# Finding the share of Sc replaced by Ga that gives ScN (zinc blende) a chosen volume per atom

At which share of Sc replaced by Ga does the volume per atom of ScN (zinc blende) come to 12.473 Å³, within 0.100 Å³? We answer this with PBEsol calculations in ABINIT 10.8.3. The available settings are 0, 25, 62.5, 75 and 100 %. No others can be used.

A run at 75 % comes first. It returns 12.076 Å³.

The value is too low. With one run, the direction is unclear. We add a run at 62.5 %, with result 12.438 Å³.

This is within the tolerance. The search ends.